**The volume per atom of TaP (NiAs type) as a function of pressure**

For TaP (NiAs type), we seek the pressure giving a volume per atom of 15.297 Å³, with a tolerance of 0.030 Å³, from PBE calculations carried out in GPAW. Calculations are available only at 0, 2.5, 5 and 7.5 GPa.

The calculation at 0 GPa, the starting point, gives 15.867 Å³. The value so far is too high. Since pressure lowers the volume per atom, the next run used 5 GPa, which gave 15.487 Å³. Drawing a straight line through the last two results gives about 7.5 GPa for the target. At 7.5 GPa, the nearest setting available, the result is 15.314 Å³. The target of 15.297 Å³ is thus met within the tolerance, and the search stops here.